The search covers 11 crystals of space group R3m that contain sulfur, looking for a maximum zone-centre phonon frequency without LO shift of 233 cm⁻¹ within 10 cm⁻¹, and each candidate is calculated individually with PBE+D3(BJ) in GPAW 26.7.0. Earlier calculations already give the mean nearest-neighbour distance for every candidate, as listed here:

| candidate | mean nearest-neighbour distance (Å) |
|---|---|
| WTeS | 2.52 |
| Sb2TeSeS | 2.85 |
| Al2SeS | 2.38 |
| In2SeS | 2.59 |
| Ga2SeS | 2.42 |
| Sb2Te2S | 2.89 |
| MoTeS | 2.51 |
| SbAsTe2S | 2.83 |
| MoS2 | 2.40 |
| GaS | 2.36 |
| As2Te2S | 2.73 |

Since earlier results for crystals of space group R3m that contain sulfur show that a larger mean nearest-neighbour distance mostly comes with a lower maximum zone-centre phonon frequency without LO shift, that relation is used to decide which candidate to try. First up is MoTeS, with a result of 415 cm⁻¹. Being too high, this calls for a candidate with a mean nearest-neighbour distance that is larger. Sb2TeSeS, at 2.85 Å, gives 211 cm⁻¹. Drawing a straight line through the two most recent results suggests a mean nearest-neighbour distance near 2.81 Å, so the next candidate is SbAsTe2S, with 2.83 Å, which yields 213 cm⁻¹. The value falls short, so the next choice is As2Te2S, whose mean nearest-neighbour distance of 2.73 Å is smaller. Its result is 230 cm⁻¹. That matches the target of 233 cm⁻¹, and the search ends after four runs.